**Crystals of space group P1: selection by band gap**

Goal: among 15 crystals of space group P1, find one with a band gap of 1.92 eV, within 0.20 eV. Band gap is calculated one candidate at a time with mBJ in VASP 6.6.1. These calculations start from structures relaxed with PBEsol. The table lists the known mean atomic mass of each candidate.

| candidate | mean atomic mass (u) |
|---|---|
| GeSnSe3S | 76.7 |
| Cs4H4Se3SO16 | 37.9 |
| ZrHf2Si3O12 | 40.2 |
| Li4H4SeSO10 | 15.1 |
| Mg4SiGe3N8 | 28.5 |
| AlGaIn2Te6 | 109.2 |
| Te5Se | 119.5 |
| Te4Se5 | 100.6 |
| Si3GeP4SeO | 37.6 |
| Si3GeAs4SeO | 55.2 |
| SiGeSn2O8 | 38.8 |
| Zn2CdHg7Te10 | 146.2 |
| ZrHfV2S8 | 52.3 |
| SiGe3As4O2 | 57.8 |
| MgZn2SnO4 | 42.2 |

Earlier results for crystals of space group P1 show that a higher mean atomic mass mostly comes with a smaller band gap. This guides the choice of candidate. The first crystal calculated is ZrHf2Si3O12, with a band gap of 5.94 eV. The result is above target, so Te4Se5, with a higher mean atomic mass of 100.6 u, is next. It gives 0.26 eV. From a linear estimate, the target lies at a mean atomic mass of about 82.9 u. GeSnSe3S has 76.7 u and yields 2.12 eV. This crystal is the one the search was looking for.